For Ir (fcc), we look for the strain along [001] under uniaxial stress that gives a density of 22.442 g/cm³ within 0.020 g/cm³. The density is calculated with MEAM, using LAMMPS. Runs can be done at 0, +1.2, +2.4 and +3.6 %, and at no other setting.

We start at 0 %. The result is 22.548 g/cm³. At this point the result is too high. It is known that stretching a crystal usually lowers its density. Applying this, the next setting is +1.2 %, and the run gives 22.436 g/cm³. No further runs are needed, because this value is within the tolerance. In total, the search took two runs. Interpolated between the runs, the setting that gives exactly 22.442 g/cm³ is about +1.14 %.